The search ran over 14 films that contain gallium, looking for a minimum direct gap of 0.8 eV within 0.1 eV. Candidates were calculated one after another with PBEsol in VASP. Earlier calculations had already given us the mean nearest-neighbour distance of all the candidates. They are listed here.

```
candidate           crystal structure                    film  mean nearest-neighbour distance (Å)
AlGa2As2P(010)                   Imm2                  17.8 Å                               2.3864
Al3Ga2SbAs4(11-20)                R3m                   8.2 Å                               2.4637
LiGaO2(11-20)                    R-3m                   7.3 Å                               1.9312
Ga2InB2P5(100)                  I-4m2                   3.6 Å                               2.0734
GaAs(110)                 zinc blende                   8.0 Å                               2.4355
GaInTeS(100)                   Pmn2_1                   6.1 Å                               2.5169
Ga4InSb4P(010)                     Cm                   4.3 Å                               2.5093
GaAlN2(010)                        Cm                   4.7 Å                               1.8425
Al4GaP5(11-20)                    R3m                   5.8 Å                               2.3401
AlGaInAs3(11-20)                 P3m1                   6.2 Å                               2.4758
GaAl3N4(11-20)                   P3m1                   6.3 Å                               1.8325
GaIn3As2P2(010)                    Cm                   6.2 Å                               2.4723
GaInS3(10-10)                     R32                   5.5 Å                               2.2969
ScGa2N3(10-10)                      –  8 Å, Sc at the surface                               1.9459
```

For films that contain gallium, earlier results suggested that when the mean nearest-neighbour distance was larger, the minimum direct gap was mostly smaller. That steered the choice.

1. We started with GaInTeS(100), which gave 0.5 eV.
2. It was too low, so we went for a crystal with a smaller mean nearest-neighbour distance. That was AlGa2As2P(010), at 2.3864 Å, and it came out at 1.4 eV.
3. Joining the last two results with a straight line, we put the target at a mean nearest-neighbour distance of roughly 2.4734 Å. We took GaIn3As2P2(010), the closest one left at 2.4723 Å, and got 0.7 eV.

This was the crystal we wanted, so we stopped there.